Target refractive index at 589 nm with excitons among crystals of space group P-43m

The question is which of 9 crystals of space group P-43m has a refractive index at 589 nm with excitons of 2.616, within 0.020. The refractive index at 589 nm with excitons is calculated for one candidate at a time with HSE06+BSE in VASP 6.6.1. Prior to these calculations, the structures were relaxed with HSE06. The mean atomic mass is already known for each candidate and is listed below.

| candidate | mean atomic mass (u) |
|---|---|
| Mg3CdSe4 | 62.7 |
| Sc3AlN4 | 27.2 |
| ScGa3N4 | 38.8 |
| K5Li3O4 | 23.4 |
| ScB3N4 | 16.7 |
| KLi7O4 | 12.6 |
| GaB3N4 | 19.8 |
| Ga3BN4 | 34.5 |
| Mg3CdS4 | 39.2 |

For crystals of space group P-43m, earlier results indicate that the refractive index at 589 nm with excitons is mostly higher when the mean atomic mass is higher. This trend was applied when selecting candidates.

For Sc3AlN4, the first candidate, a refractive index at 589 nm with excitons of 2.568 is calculated. The value lies below the target, and a candidate with a higher mean atomic mass is taken: Ga3BN4 (34.5 u), which gives 2.387. The result for Ga3BN4 moved away from the target, against the rule of thumb, so the mean atomic mass is not all that counts. The search is continued. Since the value is too low, a higher mean atomic mass is looked for. Mg3CdS4 (39.2 u) is chosen and gives 2.316. The rule of thumb is not followed by Mg3CdS4, whose result lies further from the target. Other factors than the mean atomic mass must play a part, and the search is continued. Since the value is too low, a higher mean atomic mass is looked for. Mg3CdSe4 (62.7 u) is chosen and gives 2.622. Since the result lies within the tolerance of the target, the search among the crystals is ended here, after four runs.